This section follows a search among 13 crystals that contain aluminium for a formation energy of -0.6573 eV/atom, within 0.1000 eV/atom, in which the candidates are calculated one at a time with PBEsol in GPAW 26.7.0. The mean atomic mass is already known for every candidate and is listed in the table below.

| candidate | mean atomic mass (u) |
|---|---|
| Al3WN4 (P-6m2) | 40.10 |
| Al6FeMo (C2/m) | 39.21 |
| Al3GaRu2 (C2) | 58.80 |
| AlNiRu (P3m1) | 62.25 |
| AlCoCu2 (Immm) | 53.25 |
| ZrHfAlNi (F-43m) | 88.85 |
| YVAl6 (I4mm) | 37.72 |
| Al2Au (I4/mcm) | 83.64 |
| AlGaBi2 (P3m1) | 128.67 |
| SrAl2PbO6 (I-42m) | 44.48 |
| TaAl (WC type) | 103.97 |
| YAlO3 (R-3c) | 32.78 |
| AlInAs2 (F-43m) | 72.91 |

Earlier results for crystals that contain aluminium show that those with a higher mean atomic mass mostly have a higher formation energy as well, and this guides the choice among the candidates.

Taking Al2Au as the first candidate, we obtain a formation energy of -0.2408 eV/atom. Since the result exceeds the target, we turn to a lower mean atomic mass and take AlInAs2, with 72.91 u, which gives -0.2972 eV/atom. To bring the result down, a crystal with a lower mean atomic mass is chosen, namely Al3GaRu2 at 58.80 u, and it yields -0.6248 eV/atom. This meets the target -0.6573 eV/atom within the tolerance, and the search among the crystals concludes after three runs.